## Searching crystals of space group R-3c for a target shear modulus

I searched 10 crystals of space group R-3c for a shear modulus of 82 GPa, allowing 2 GPa either way, calculating one candidate at a time with SevenNet-l3i5 in SevenNet 0.13.0.

The table below lists the volume per atom of each candidate, taken from earlier calculations.

| candidate | volume per atom (Å³) |
|---|---|
| In2O3 | 13.274 |
| Sr3LiSbO6 | 14.553 |
| NbCuO3 | 11.449 |
| LiOsO3 | 10.127 |
| CuBiO3 | 13.935 |
| CuAu2Sn3 | 22.427 |
| Zr3C2 | 15.729 |
| CuPd2Sn3 | 20.305 |
| Ga2O3 | 10.066 |
| ScInSe3 | 26.605 |

Among crystals of space group R-3c, the earlier calculations mostly pair a larger volume per atom with a lower shear modulus. I applied this rule only to crystals of space group R-3c when choosing the next candidate.

I started with CuBiO3, whose shear modulus came out as 35 GPa.

That is too low, so I moved to a crystal with a smaller volume per atom: Ga2O3, at 10.066 Å³. It gave 83 GPa.

That matches the target of 82 GPa within the tolerance, which makes this crystal the one sought. The search took two runs.